Searching crystals that contain indium for a given band gap

Question: which of 12 crystals that contain indium has a band gap of 2.13 eV, within 0.10 eV? The band gap is calculated with HSE06@PBE in GPAW, one candidate at a time. Relaxation of the structures was done first, with PBE. Known beforehand is the mean atomic mass of every candidate:

| candidate | mean atomic mass (u) |
|---|---|
| BaSrIn2O5 (Cc) | 59.4 |
| Ga2In2AsP3 (Cmm2) | 67.1 |
| Al3In3WO12 (R3) | 42.2 |
| KInBP2HO9 (P-1) | 24.8 |
| AlIn2As3 (Cm) | 80.2 |
| Al3GaIn2P3N3 (Cm) | 42.9 |
| Al2Ga2InSb2As3 (Cm) | 77.7 |
| Al2GaInP4 (Pm) | 45.3 |
| AlIn3P4 (Amm2) | 61.9 |
| MgIn4CdO8 (F-43m) | 51.7 |
| AlIn3B2N6 (P31m) | 39.8 |
| AlGa3In2P6 (Pm) | 54.3 |

Earlier results for crystals that contain indium show that those with a higher mean atomic mass mostly have a smaller band gap. This guides the choice.

The search starts with AlIn3P4, which gives 1.63 eV. The result is below the target. A lower mean atomic mass is needed, so BaSrIn2O5 (59.4 u) comes next and gives 2.22 eV. This is the crystal sought, and the search stops here after two runs.